**Reaching a target lattice parameter c in GaBSb2 (R3m) by adjusting the share of Sb replaced by Ge**

This section asks what share of Sb replaced by Ge brings the lattice parameter c of GaBSb2 (R3m) to 20.0787 Å. A tolerance of 0.0200 Å applies, and the calculations use MACE-MPA-0 in MACE 0.3.16. Runs can be carried out at 0, 7.14, 12.5 and 25 %, and at no other setting.

The initial run is made at 0 % and gives 20.4617 Å.

The opening run, at an outermost setting, returned a value above the target. All remaining candidates lie on one side of it. The search continues with 7.14 %, which gives 20.3466 Å.

A linear estimate from the last two results points to about 23.8 %. The closest setting that can be used is 25 %. It yields 20.0654 Å.

This result is within the tolerance. No further run is needed.